Problem: find the share of Zr replaced by Hf at which the formation energy of Zr3Ti5N4 (Amm2) reaches -1.3145 eV/atom within 0.0009 eV/atom. The formation energy is calculated with PET-OMat-S in UPET. Runs can be performed at 0, 33.3, 66.7 and 100 %, and at no other setting.

A first calculation at 33.3 % returns -1.3076 eV/atom. The value is above the target. To find which way the setting must move, a second run is made at 66.7 %, which gives -1.3151 eV/atom. The tolerance is met, and no further runs are needed. The search took two runs. An interpolation between the runs puts the setting that gives exactly -1.3145 eV/atom near 64.0 %.